NaN3 (R-3m): vary pressure until the minimum direct gap is 5.434 eV (tolerance 0.020 eV). Calculated with HSE06@PBE using GPAW. Structures relaxed beforehand with PBEsol. Runs are available only at 0, 3, 6 and 9 GPa.

Initial setting 0 GPa, result 5.765 eV. Result of the first run is above the target. That run already sat at the limit of the range, so the search can only move one way. 6 GPa gives 5.551 eV. A line through the last two results gives about 9.3 GPa. Nearest setting is 9 GPa, result 5.430 eV. That meets the tolerance. No further runs needed.